We look for a crystal among 15 crystals of three elements whose shear modulus is 94.0 GPa, to within 4.0 GPa. Each candidate is calculated in turn with SevenNet-l3i5, using SevenNet.

For each candidate, the mean nearest-neighbour distance is already known from previous calculations. The values are:

| candidate | structure | mean nearest-neighbour distance (Å) |
|---|---|---|
| BaCa2As2 | Cmc2_1 | 3.024 |
| Co3Ni2Pd5 | P3m1 | 2.566 |
| MnCu3N | P4/mmm | 2.073 |
| Ba8S7O | P-3m1 | 3.096 |
| Al3Te2S | P-3m1 | 2.753 |
| ThPtSn | half-Heusler | 2.954 |
| WTeO6 | P4mm | 1.906 |
| GaAl3N4 | P-43m | 1.912 |
| SiSnC2 | R3m | 1.967 |
| ScTaS2 | P-3m1 | 2.564 |
| NiAg2Sn | Pmn2_1 | 2.794 |
| Mg14SiPb | Amm2 | 3.090 |
| FeCoB2 | Amm2 | 1.986 |
| TiTaO4 | Pmn2_1 | 1.968 |
| Co3PdSi8 | Cmmm | 2.314 |

Among crystals of three elements, a larger mean nearest-neighbour distance has mostly gone together with a lower shear modulus in earlier results. The search uses this as a guide.

A first calculation, for Al3Te2S, yields 29.8 GPa. The result lies below the target. We therefore move to a smaller mean nearest-neighbour distance and calculate GaAl3N4 (1.912 Å), which yields 106.8 GPa. A straight line through the last two results places the target at a mean nearest-neighbour distance of about 2.052 Å. The closest remaining candidate is MnCu3N (2.073 Å), which gives 44.0 GPa. Following a straight line through the last two results, the target should lie near a mean nearest-neighbour distance of 1.945 Å. The closest remaining candidate, SiSnC2 at 1.967 Å, gives 92.0 GPa. The search is complete after four runs, with this crystal as the result.